### Comparing crystals of two elements against a target elastic constant C11

Which of 13 crystals of two elements has an elastic constant C11 of 231 GPa, within 10 GPa? The elastic constant C11 is calculated for one candidate at a time, with PET-OMat-S+D3(BJ) in UPET 0.3.1. The formation energy of each candidate is known from earlier calculations and is listed below.

| candidate | structure | formation energy (eV/atom) |
|---|---|---|
| ScN | P6_3/mmc | -1.9778 |
| InSb | wurtzite | -0.0295 |
| Ga2Te5 | I4/m | -0.2187 |
| GaSe | P6_3mc | -0.5568 |
| WS2 | P6_3/mmc | -0.9509 |
| InTe | P-6m2 | -0.2864 |
| CdTe | wurtzite | -0.3515 |
| AlN | rock salt | -1.4508 |
| MgCl2 | R-3m | -2.1545 |
| CdSe | zinc blende | -0.5514 |
| Si3N4 | I-43d | -1.2080 |
| InN | wurtzite | -0.0509 |
| ZnSe | zinc blende | -0.6573 |

Among crystals of two elements, a higher formation energy mostly goes with a lower elastic constant C11, according to earlier results. The search uses this to choose the next candidate.

Calculating Ga2Te5 first gives an elastic constant C11 of 50 GPa.

Too low. A lower formation energy should help, so Si3N4 (-1.2080 eV/atom) comes next and yields 399 GPa.

A linear estimate based on the last two results points to a formation energy of about -0.7318 eV/atom, and ZnSe, the nearest remaining candidate at -0.6573 eV/atom, yields 85 GPa.

A linear estimate from the last two results places the target near a formation energy of -0.9134 eV/atom. The closest remaining candidate is WS2 (-0.9509 eV/atom), which yields 231 GPa.

The result is close enough to 231 GPa, so this crystal is the one the search was looking for.